### Finding the biaxial strain in the (0001) plane that sets the density of WMoTe2S2 (P3m1)

At which biaxial strain in the (0001) plane does the density of WMoTe2S2 (P3m1) reach 8.22 g/cm³, within 0.02 g/cm³? Calculations with SevenNet-0+D3(BJ) in SevenNet 0.13.0 answer this. Only the values -1.5, -0.75, 0, +0.75 and +1.5 % can be sampled in the calculations.

The first run, at -0.75 %, gives 8.31 g/cm³. The last value was too high. It is known that stretching a crystal usually lowers its density. This points to +0.75 % as the next setting. The run gave 8.13 g/cm³. A linear estimate from the last two runs puts the target near 0.00 %. The closest setting is 0 %. It gives 8.22 g/cm³. The result is within the tolerance, so the search stops. In total we made three runs.